**Pressure as a control parameter for the density of TiPtTe4 (P2/m)**

At which pressure does the density of TiPtTe4 (P2/m) reach 8.69 g/cm³, within 0.05 g/cm³? This section answers the question with r2SCAN+D3(BJ) calculations in VASP. Calculations are available only at 0, 2, 4 and 6 GPa.

Beginning at 0 GPa, the calculation returns 7.77 g/cm³. So far the value is too low. It is known that pressure raises the density. The next run accordingly used 4 GPa and obtained 8.45 g/cm³. From a linear estimate through the last two points, the target lies at about 5.4 GPa. The next run therefore uses 6 GPa and gives 8.69 g/cm³. This satisfies the tolerance around the target 8.69 g/cm³, and the search concludes after three runs.